We have 10 crystals that contain indium. We want one with a shear modulus of 27.1 GPa, give or take 4.0 GPa. Each candidate is calculated in turn, using PBEsol in the unnamed plane-wave code. Earlier calculations give the formation energy of each candidate. They are listed below.

| candidate | formation energy (eV/atom) |
|---|---|
| Ti12GaIn2Sn (P-6m2) | -0.26 |
| InNiSn (I4/mmm) | -0.15 |
| InCuAg2 (P-6m2) | 0.12 |
| Al2Ga3InAsN5 (P3) | -0.59 |
| RbInS2 (I4/mcm) | -0.95 |
| Al5InN6 (Cm) | -1.18 |
| Al2In3P5 (Imm2) | -0.35 |
| AlGa3InN5 (R3m) | -0.58 |
| Y4InN5 (R-3m) | -1.45 |
| InCuAg (half-Heusler) | 0.11 |

Here a rule from crystals that contain indium helps. As the formation energy goes up, the shear modulus mostly goes down in these crystals. We choose accordingly. First up: Ti12GaIn2Sn. We get a shear modulus of 46.9 GPa. Since the value exceeds the target, the next candidate should have a higher formation energy. This is InCuAg2, at 0.12 eV/atom, which yields 27.5 GPa. This crystal is the one we were looking for.